The aim here is to find the strain along [0001] under uniaxial stress that gives In2CoNiBi2 (R3m) a mean nearest-neighbour distance of 2.718 Å, within 0.001 Å. I ran the calculations with PET-OMat-S in UPET. The available settings are 0, +0.75, +1.5 and +2.25 %. No runs are possible between or beyond these values.

I started at 0 %, which gave 2.707 Å. The current value is too low. Stretching a crystal usually moves its atoms apart, so I chose +0.75 % as the next setting. It gave 2.711 Å. A linear estimate from the last two runs points to about +2.06 %. I used +2.25 %, the closest available setting, and it gave 2.718 Å. Since this lies within the tolerance, no further runs were needed. The search took three runs in total.

The runs described above appear in the table below, earliest first.

```
strain (%)  mean nearest-neighbour distance (Å)
0                                         2.707
0.75                                      2.711
2.25                                      2.718
```